We want to find the biaxial strain in the (001) plane at which AlGaCu2Te4 (I-4) has a mean nearest-neighbour distance of 2.574 Å, allowing 0.001 Å either way. Each run is a calculation with PBEsol in GPAW 26.7.0. Runs are available at -0.5, 0, +0.5 and +1 % and at no other settings.

A first calculation at 0 % yields 2.569 Å. It helps to recall that stretching a crystal usually moves its atoms apart. With the value too low, this points us toward +0.5 %, which gives 2.573 Å. That is within the tolerance, and no further runs are needed.